Biaxial strain in the (100) plane and the mean nearest-neighbour distance of Ba2LaRuO6 (P-1)

For Ba2LaRuO6 (P-1), we look for the biaxial strain in the (100) plane at which the mean nearest-neighbour distance equals 2.1396 Å within a tolerance of 0.0008 Å. The answer is found by running PBEsol calculations in VASP at several settings. Runs can be carried out at -0.5, 0, +0.5 and +1 % and at no other settings.

At 0 %, the starting point, the calculation yields 2.1440 Å. The value so far was too high, and since stretching a crystal usually moves its atoms apart, the search moved to −0.5 %, which gave 2.1394 Å. As this lies within the tolerance of the target, the search ended at this point.